The question here is the pressure at which the band gap of Sr2ZrHfO6 (Pmm2) comes to 3.590 eV, within 0.006 eV. It is answered by calculations with PBEsol in VASP 6.6.1. Calculations can be done at 0, 3, 6, 9 and 12 GPa and at no other setting.

At 3 GPa, the first run gives 3.509 eV. The result falls short of the target, and a single run gives no direction. A second run at 6 GPa yields 3.537 eV.

A straight line through the two latest results crosses the target near 11.7 GPa. The closest available setting is 12 GPa, and it yields 3.587 eV. This agrees with 3.590 eV to within the tolerance, and the search is complete.